# Screening crystals that contain calcium for a target formation energy

We search 12 crystals that contain calcium for a formation energy of -2.458 eV/atom, allowing 0.100 eV/atom. The candidates are calculated one after another with r2SCAN, using VASP.

Earlier calculations give the mean nearest-neighbour distance of each candidate, as listed in the table below.

```
candidate	structure	mean nearest-neighbour distance (Å)
CaZnBiF	P4/nmm	2.60
Ca2BrN	R-3m	2.62
CaSnO3	I4/mcm	2.13
BaCaZrTiO6	P4mm	2.09
Ca2ZrO4	I4/mmm	2.09
Ca2As5P	Cm	2.52
CaWSe4	I4_1/a	2.45
Ca2TiSnO6	P4/mmm	2.10
CaCuBi	half-Heusler	2.88
Ca4Te3S	Pm-3m	3.12
CaSe2	I4/mmm	2.64
CaTiO3	cubic perovskite	2.09
```

For crystals that contain calcium, earlier results show that mean nearest-neighbour distance and formation energy mostly rise together: a larger mean nearest-neighbour distance usually means a higher formation energy. The choice follows from this.

The first candidate is CaTiO3, with a formation energy of -3.426 eV/atom.

This is too low, so the next candidate should have a larger mean nearest-neighbour distance: CaWSe4, with 2.45 Å. It gives -0.827 eV/atom.

The linear estimate from the last two results is a mean nearest-neighbour distance of about 2.22 Å. Of the crystals left, CaSnO3, at 2.13 Å, is nearest, and it gives -2.468 eV/atom.

This crystal meets the target of -2.458 eV/atom within the tolerance, so it is the one we wanted.